## Searching crystals of four elements for a chosen effective electron mass

This search goes through 12 crystals of four elements to find one with an effective electron mass of 0.49 mₑ, within 0.03 mₑ. The effective electron mass is calculated with PBE+D3(BJ) in SIESTA 5.4.2, one candidate at a time. Since the band gap of each candidate was calculated earlier, we can list it right away:

```
candidate   structure  band gap (eV)
BiSbSe2I2      P2_1/m          1.244
AsPN2Cl4           Cm          2.730
SrLa4HgSe8        I-4          0.685
AlInSeS            Pm          1.201
AlAgSi2N4         I-4          1.911
BaSr2Sn3O9      P-3m1          0.481
CsRbAs2O4      Pmc2_1          3.589
Mg2SiGeO6          R3          4.221
NaAgGeS3         P2_1          1.428
KPb2PCl2        P-6m2          0.348
Ba2NaLiP2       P-62m          0.782
La4MgHgSe8        I-4          0.771
```

Since earlier results for crystals of four elements show that a larger band gap mostly comes with a larger effective electron mass, the band gap gives us a hint about where to look.

Starting with Ba2NaLiP2, the calculation yields 0.31 mₑ. This is too low, so a crystal with a larger band gap is taken next: AlInSeS, with 1.201 eV. It gives 0.49 mₑ. Here we have found the crystal we wanted, after two runs.